Which of 10 films with (010) faces that contain oxygen has an ionisation energy of 7.10 eV, within 0.20 eV? The ionisation energy is calculated for one candidate at a time, with r2SCAN+D3(BJ)-ATM in the unnamed plane-wave code. Earlier calculations provide the band gap of all candidates. They are collected in the table below.

| candidate | crystal structure | film | band gap (eV) |
|---|---|---|---|
| SiGeO4(010) | P2_1/c | 10.9 Å | 3.83 |
| TaNO(010) | P2_1/c | 10.1 Å | 0.92 |
| HfSiO4(010) | Cmmm | 13.0 Å | 2.16 |
| In2O3(010) | Pbcn | 5.5 Å | 1.09 |
| LaTaO4(010) | P2/c | 17.0 Å | 4.40 |
| TaNbO5(010) | P2_1/m | 5.7 Å | 2.92 |
| ScIn2Cu3O6(010) | C2/m | 14.8 Å | 0.84 |
| SrCa4O5(010) | C2/m | 5.1 Å | 1.83 |
| NbVO5(010) | Cm | 3.7 Å | 2.63 |
| Al2SiGeO7(010) | Cm | 7.8 Å | 3.67 |

In films with (010) faces that contain oxygen, the band gap and the ionisation energy mostly rise together, as earlier results show. Those with a larger band gap thus tend to have a higher ionisation energy. This guided the search. First, In2O3(010) is tried. It gives an ionisation energy of 6.49 eV. The value is too low. The search moves to a larger band gap. SrCa4O5(010), with 1.83 eV, gives 3.29 eV. For SrCa4O5(010), the value went the wrong way. So the band gap alone does not decide the result. The search goes on. Since we fell short, we look for a larger band gap. LaTaO4(010), at 4.40 eV, gives 7.04 eV. This crystal is therefore the one sought.